The target is a minimum direct gap of 1.5 eV, within 0.2 eV, among 13 crystals that contain oxygen. Each candidate's minimum direct gap is calculated in turn with G0W0@PBE in VASP. The geometries come from a prior relaxation with PBEsol. The mean atomic mass of each candidate is already known and is listed below.

| candidate | structure | mean atomic mass (u) |
|---|---|---|
| BaTi2SnO6 | Imm2 | 44.8 |
| HfSnO4 | P-4m2 | 60.2 |
| ZrHf2TiO8 | Pmm2 | 52.0 |
| CuBiO2 | P2_1/m | 76.1 |
| Sr2HfPbO6 | Fm-3m | 65.7 |
| Ca2ZrTiO6 | P4/mmm | 31.5 |
| YInO3 | R32 | 50.3 |
| ZrHf2GeO8 | Pmm2 | 54.1 |
| BPO4 | I-4 | 17.6 |
| LaYIn2O6 | P3m1 | 55.3 |
| NaIO4 | I4_1/a | 35.6 |
| SnSiO4 | I4_1md | 35.1 |
| KSrCO3F | P-6m2 | 29.4 |

The choice of candidates rests on earlier results for crystals that contain oxygen: those with a higher mean atomic mass mostly have a smaller minimum direct gap.

1. ZrHf2TiO8 comes first. The calculation gives 4.0 eV.
2. Since the value is too high, the next choice is Sr2HfPbO6, whose mean atomic mass is higher at 65.7 u. The result is 3.7 eV.
3. The value is too high, so a higher mean atomic mass is needed. CuBiO2, at 76.1 u, gives 1.5 eV.

This crystal is the one being sought, so the search ends after three runs.